The aim was a volume per atom of 16.07 Å³ for ThCN (C2/m), within 0.04 Å³, by varying the biaxial strain in the (100) plane. Calculations used PBEsol in the unnamed plane-wave code. Only -2, -1, 0 and +2 % are available as settings for the runs.

At 0 %, the result is 16.47 Å³. It is known that stretching a crystal usually gives it more volume. The result so far was too high, so the next setting was -2 %. This gave 16.09 Å³. This is within the tolerance, and the search ends.